The target is a work function of 3.5 eV, with a tolerance of 0.1 eV, among 13 films that contain zinc. Each candidate is calculated in turn with PBEsol in the unnamed code.

Earlier calculations give the mean nearest-neighbour distance for every candidate, as listed here.

| candidate | crystal structure | film | mean nearest-neighbour distance (Å) |
|---|---|---|---|
| SrZnGaPt(11-20) | R3m | 4.4 Å | 2.6278 |
| ZnAlIr4B4(110) | C2/m | 8.5 Å | 2.1580 |
| Mg3Zn3Sn2(0001) | – | 10 Å, Zn at the surface | 2.8672 |
| Mg9Zn4Cu2O15(100) | – | 13 Å, Cu at the surface | 2.0169 |
| ZnCuO2(110) | Pmma | 6.0 Å | 1.8848 |
| Sr5Zn2Al3Ge5(11-20) | – | 11 Å, Zn at the surface | 2.6954 |
| Ca5Zn4Co6Si10(100) | – | 10 Å, Zn at the surface | 2.4277 |
| BaZnPdSb2(110) | P4/nmm | 7.1 Å | 2.8319 |
| Th4ZnCu(101) | – | 9 Å, Zn at the surface | 2.9461 |
| Zn5Ga5Cu3Au2Ir5(100) | – | 10 Å, Au at the surface | 2.5685 |
| Zn2NiCu(110) | Pmmm | 8.3 Å | 2.4900 |
| EuZn2P2(11-20) | P-3m1 | 6.0 Å | 2.4741 |
| Nb5Zn6Cd9(111) | – | 12 Å, Zn at the surface | 2.8363 |

Within films that contain zinc, earlier results point to a smaller work function for those with a larger mean nearest-neighbour distance, in most cases. This serves as a guide in the search. A first calculation for Nb5Zn6Cd9(111) yields a work function of 3.9 eV. The result exceeds the target. Moving to a larger mean nearest-neighbour distance, the next candidate is Th4ZnCu(101) (2.9461 Å), which gives 3.4 eV. This crystal is the one that was looked for, found after two runs.